The aim is to find the biaxial strain in the (100) plane at which Mg2SiSnN4 (I-4) attains a band gap of 2.10 eV (tolerance 0.01 eV). Calculations with PBEsol in GPAW are used to answer this. All calculations start from geometries previously relaxed with PBE. The runs were restricted to -1.5, -0.75, 0, +0.75 and +1.5 %, and no other settings can be evaluated.

At 0 %, the initial calculation yields 2.04 eV. Since the value is too low and the direction is not yet known, -0.75 % is tried next. The result is 2.07 eV. From the last two runs, a linear estimate puts the target at approximately -1.50 %. The nearest setting that can be used is -1.5 %, which gives 2.10 eV. This meets the target within the tolerance. The search concludes after three runs.

The table below lists all runs described above, in the order in which they were carried out.

```
strain (%)  band gap (eV)
0                    2.04
-0.75                2.07
-1.5                 2.10
```